### Selecting from crystals of three elements by formation energy

Calculations with PBE in SIESTA 5.4.2 were run on 11 crystals of three elements, one at a time, to find one whose formation energy reached -2.088 eV/atom within 0.080 eV/atom. Before the runs, the mean atomic mass of all candidates was available, as follows.

```
candidate,structure,mean atomic mass (u)
In3Sb2P,P3m1,103.2
Zn2PBr,R-3m,60.4
ScIn2N3,P-3m1,52.8
Ga3InN4,P-43m,47.5
MnNi2Sn,Heusler,72.8
LiZn2Ag,Heusler,61.4
CoNi3Ge4,Pm,65.7
TaV3O8,Cmmm,38.5
FeNi3Si2,P-3m1,48.0
Sc6AlN7,Immm,28.2
Co4CuSi7,P-43m,41.3
```

Earlier results for crystals of three elements showed that those with a higher mean atomic mass mostly had a higher formation energy. This guided the choice of candidates.

The search began with CoNi3Ge4. Result: -0.221 eV/atom. To bring the value down toward the target, a lower mean atomic mass was tried: Sc6AlN7, at 28.2 u, which gave -2.039 eV/atom. The value fell within the tolerance, so the search ended with this crystal.